Using GPAW 26.7.0 with r2SCAN, the search determines the biaxial strain in its plane at which the film height of WS2 (single layer) equals 3.14 Å, within a tolerance of 0.01 Å. Calculations are limited to a fixed set of settings, namely -2, -1, 0, +1 and +2 %.

The search begins at 0 %, where the calculation gives 3.12 Å. Because the result is too low and one run cannot tell which way to go, -2 % is tried as a second setting, giving 3.16 Å. Following a straight line through the previous two runs, the target should lie near -1.0 %. The nearest setting that can be used is -1 %, and it yields 3.14 Å. With this, the target of 3.14 Å is met within the tolerance, and no further runs are needed.

Taken together, the runs described in this section are summarised below in the order in which they were made.

| strain (%) | height (Å) |
|---|---|
| 0 | 3.12 |
| -2 | 3.16 |
| -1 | 3.14 |